Out of 15 crystals of space group Immm, I want one whose Fermi velocity comes to 3.58 ×10⁵ m/s within 0.20 ×10⁵ m/s. The calculations use PBEsol in Quantum ESPRESSO 7.5, and I do them for one candidate at a time. Earlier calculations give the volume per atom for each candidate, as follows.

```
candidate	volume per atom (Å³)
Au2Pt	16.232
TiTaSi2	14.808
MnFe2Co	10.902
TaVSi2	14.038
Fe2Pd	12.720
WMo3	15.389
TiVSi2	13.410
TiNbSi2	14.844
ReW3	15.411
VPd2	13.866
AgAu2	16.835
Co2Pd	11.979
TaNbSi2	15.375
VNi2	10.980
Cu2Pt	12.646
```

Earlier results for crystals of space group Immm show that those with a larger volume per atom mostly have a higher Fermi velocity. I used this to guide the choice.

Starting with AgAu2, I obtain a Fermi velocity of 12.17 ×10⁵ m/s.

The value lies above the target, which points to a smaller volume per atom. The next candidate is MnFe2Co, with 10.902 Å³, and it yields 2.79 ×10⁵ m/s.

A straight line through the last two points gives a target volume per atom of roughly 11.402 Å³. Among those left, VNi2 is closest at 10.980 Å³, and its result is 3.51 ×10⁵ m/s.

That matches the target of 3.58 ×10⁵ m/s, and the search ends after three runs.